An ionisation energy of 5.505 eV, within 0.100 eV, is sought among 15 films that contain lead. Candidates are calculated one after another with HSE06 in VASP. All structures were first relaxed with r2SCAN. The values were then calculated on these structures.

For each candidate, the band gap was calculated earlier. These values appear below.

| candidate | crystal structure | film | band gap (eV) |
|---|---|---|---|
| SnPb2Te2Se(100) | Imm2 | 4.4 Å | 1.40 |
| SnPbTe2(110) | P4/mmm | 9.6 Å | 0.74 |
| PbHBrO(100) | Pnma | 10.9 Å | 3.82 |
| SnPb2Se3(100) | I4/mmm | 8.6 Å | 1.36 |
| PbSe(001) | rock salt | 15.6 Å | 1.22 |
| SnPbTeSe(100) | P4/nmm | 8.8 Å | 1.04 |
| CdPb4Te5(110) | I4/m | 21.2 Å | 1.00 |
| PbS(001) | rock salt | 14.9 Å | 1.37 |
| PbO2(001) | rutile | 8.5 Å | 1.00 |
| SnPbTeS(100) | Pmmn | 8.7 Å | 0.98 |
| Pb2TeS(11-20) | R-3m | 4.4 Å | 2.09 |
| MgPb3S4(10-10) | R-3m | 5.8 Å | 0.93 |
| CdPbTeSe(11-20) | R3m | 4.3 Å | 2.40 |
| PbTe(11-20) | NiAs type | 11.2 Å | 0.30 |
| Sn2Pb3Se4S(11-20) | R3m | 4.2 Å | 1.87 |

Earlier results for films that contain lead suggest a rule. A larger band gap mostly comes with a higher ionisation energy. Candidates were chosen with this in mind.

The first calculation, for SnPbTe2(110), gives 4.416 eV.

This falls short of the target. Sn2Pb3Se4S(11-20) is chosen next, since its band gap of 1.87 eV is larger. The result is 5.029 eV.

From the last two results, a linear estimate gives a band gap of about 2.75 eV. The next candidate is CdPbTeSe(11-20), with 2.40 eV. It gives 5.556 eV.

This crystal is the one sought. The search needed three runs in total.